### A search for a target mean nearest-neighbour distance of Nb2AsP (Cc) by adjusting the biaxial strain in the (001) plane

Calculations with PBEsol in VASP are used to find the biaxial strain in the (001) plane at which Nb2AsP (Cc) has a mean nearest-neighbour distance of 2.5442 Å, to within 0.0010 Å. The choice is limited to -1.6, -0.8, 0, +0.8 and +1.6 %, because runs were possible only at these settings.

A first run at 0 % results in 2.5378 Å.
Up to this point the value was too low. It is known that stretching a crystal usually moves its atoms apart, so the search moved to +0.8 % and obtained 2.5446 Å.
The result lies close enough to 2.5442 Å to count as a match, and the search stopped here.
Exactly 2.5442 Å would lie at about +0.753 %, based on interpolation between the runs.